Objective: the biaxial strain in its plane at which Ge2SeS (single layer) has a minimum direct gap of 1.59 eV, to within 0.01 eV. Method: PBE as implemented in the unnamed plane-wave code. Calculations are available only at the following settings: -1, 0, +1 and +2 %.

The first run, at 0 %, gives 1.49 eV. The value falls short of the target, and the direction of change is not yet known. A run at -1 % gives 1.45 eV. Taking the last two results as linear gives about +2.5 % for the target. The nearest available setting is +2 %, with 1.59 eV. As this is within tolerance of the target value, no further runs are needed.